At which pressure does the mean nearest-neighbour distance of Zr3MoN4 (Cmmm) reach 2.2073 Å, within 0.0010 Å? Calculations with PBEsol in the unnamed plane-wave code answer this. Runs are possible only at 0, 3, 6 and 12 GPa.

Start at 0 GPa. The result is 2.2356 Å. The current value is too high. Physics tells us that pressure usually brings the atoms closer together. This points to 3 GPa, which gives 2.2285 Å.

Draw a straight line through the last two results. It meets the target near 12.0 GPa. So the next run is at 12 GPa, which gives 2.2079 Å. This is within the tolerance. The search ends.